Calculations with PBEsol in VASP 6.6.1 are used to determine the biaxial strain in the (001) plane at which Mn3Al (I4/mmm) attains a maximum atomic spin moment of 2.50 μB, to within 0.01 μB. The search is confined to the settings -2, -1, 0, +1 and +2 %, since these are the only ones at which a run can be made.

The first run, at 0 %, gives 2.46 μB.

Being too low, this calls for a change of setting, but its direction cannot be told from one run. A second run at +2 % gives 2.54 μB.

A straight line through the last two runs reaches the target at about +1.0 %. The nearest available setting is +1 %, which gives 2.50 μB.

This lies within the tolerance, and the search ends here.